Among 11 crystals that contain selenium, a crystal with a minimum direct gap of 3.60 eV, within 0.09 eV, is sought. Each candidate is calculated in turn with HSE06@PBE using GPAW. All structures were relaxed with PBEsol before these calculations.

The candidates and their known mean atomic mass are as follows.

| candidate | structure | mean atomic mass (u) |
|---|---|---|
| Pb4Se3S | I4/mmm | 137.22 |
| NaLiAl2Se4 | C222_1 | 49.97 |
| Zn4TeSe3 | Cm | 78.25 |
| GaTlTeSe | Fmmm | 120.17 |
| Mg5HgTe2Se3S | Cm | 70.52 |
| Sb4Te3Se3 | C2 | 110.68 |
| Ba2TaBiSe6 | Fm-3m | 113.84 |
| MgZn5Se6 | Pmm2 | 68.75 |
| CsLiSe2 | P6_3/mmc | 74.45 |
| Mg3CdSe4 | Amm2 | 62.65 |
| ZnCdSe2 | P6_3mc | 83.93 |

Earlier results for crystals that contain selenium show that a higher mean atomic mass mostly comes with a smaller minimum direct gap. This trend guides the choice of candidates.

The first candidate is Mg3CdSe4, with a calculated minimum direct gap of 2.79 eV. The result is too low. The next candidate, NaLiAl2Se4, has a lower mean atomic mass (49.97 u) and gives 3.54 eV. At 3.54 eV, the result for NaLiAl2Se4 meets the target. In total, two runs were made.